This search looked for a crystal among 10 crystals of three elements whose band gap came to 6.7 eV within 0.2 eV, calculating each candidate in turn with r2SCAN in VASP 6.6.1. The table below gave the known mean atomic mass of each candidate.

```
candidate	structure	mean atomic mass (u)
KBH4	F-43m	9
HfNb2N3	I4/mmm	68
Fe3Co2Ni	P-3m1	57
YAsO3	R3m	42
BaGeO3	cubic perovskite	52
K2SnAs2	Ibam	69
LaScO3	R-3c	46
Zn5CdO6	P3m1	45
NiAgSn8	C222	112
NaInF2	R-3m	44
```

For crystals of three elements, earlier results showed that the band gap was mostly smaller where the mean atomic mass was higher. The search made use of this.

First, BaGeO3 was calculated, giving 0.0 eV.

This was too low, so a crystal with a lower mean atomic mass came next: YAsO3, with 42 u. It gave 4.7 eV.

The value lay below the target. KBH4, with a lower mean atomic mass of 9 u, was calculated next and gave 6.6 eV.

The result matched the target of 6.7 eV within the tolerance, so this crystal was the one sought.